Using SCAN in GPAW, we calculate the Fermi velocity of 12 crystals that contain ruthenium one by one until one reaches 5.97 ×10⁵ m/s, within 0.10 ×10⁵ m/s. The following table gives the known mean atomic mass of every candidate.

```
candidate	structure	mean atomic mass (u)
TiTaRu2	Heusler	107.7
RhRu	R-3m	102.0
IrRu	WC type	146.6
TaPtRu2	Heusler	144.5
RuMoGe	P-6m2	89.9
RhRu	P-3m1	102.0
TaRu	CsCl type	141.0
RhRu	CsCl type	102.0
LiGa2Ru	Heusler	61.9
HfRu3	Cu3Au type	120.4
ScRu	CsCl type	73.0
RuSi2	fluorite	52.4
```

Earlier data on crystals that contain ruthenium show a tendency that helps here. Those with a higher mean atomic mass mostly have a lower Fermi velocity, and the next candidate is chosen accordingly. The first calculation, for TiTaRu2, gives a Fermi velocity of 3.47 ×10⁵ m/s. The result falls short, and the next choice is RuSi2, whose mean atomic mass of 52.4 u is lower. It yields 5.97 ×10⁵ m/s. With this result the search is complete, and this is the crystal that was looked for.